Candidates are taken from 10 arsenic-doped crystals and calculated one by one with VASP at the PBE level, until one has a maximum gap near the Fermi level within 0.1 eV of 0.6 eV.

Values of the change in volume per atom, known from earlier calculations, are:

| candidate | crystal structure | defect | change in volume (%) |
|---|---|---|---|
| CaBe2CS | P3m1 | As-doped, +1.2% biaxial strain in the (0001) plane, cell of 30 atoms | 0.757 |
| GaPO4 | I-4 | As-doped, cell of 30 atoms | 1.738 |
| Si9Ge | I-4 | As-doped, cell of 40 atoms | -0.299 |
| ZnBeS2 | P3m1 | As-doped, −3% biaxial strain in the (0001) plane, cell of 36 atoms | 0.688 |
| Sb2O5 | C2/c | As-doped, cell of 28 atoms | -0.136 |
| Si2N2O | Cmc2_1 | As-doped, cell of 30 atoms | 2.659 |
| MgZn4Se4S | R3m | As-doped, cell of 30 atoms | 0.129 |
| Sr3SbN | Pm-3m | As-doped, cell of 35 atoms | -0.744 |
| SiO2 | P6_322 | As-doped, cell of 36 atoms | 2.174 |
| B2TeS2 | I4_1md | As-doped, cell of 30 atoms | 1.326 |

The choice of the next candidate follows a trend seen in earlier results for arsenic-doped crystals: a larger change in volume per atom mostly comes with a larger maximum gap near the Fermi level.

First calculated: As-doped B2TeS2, with a maximum gap near the Fermi level of 1.1 eV.

The result exceeds the target. The next choice, As-doped CaBe2CS, has a smaller change in volume per atom of 0.757 % and gives 1.1 eV.

Above target. A candidate with a smaller change in volume per atom is taken: As-doped MgZn4Se4S, change in volume per atom = 0.129 %, giving 0.9 eV.

Since the value is above the target, As-doped Sb2O5 is chosen for its smaller change in volume per atom (-0.136 %). Result: 0.6 eV.

Search complete: this crystal meets 0.6 eV.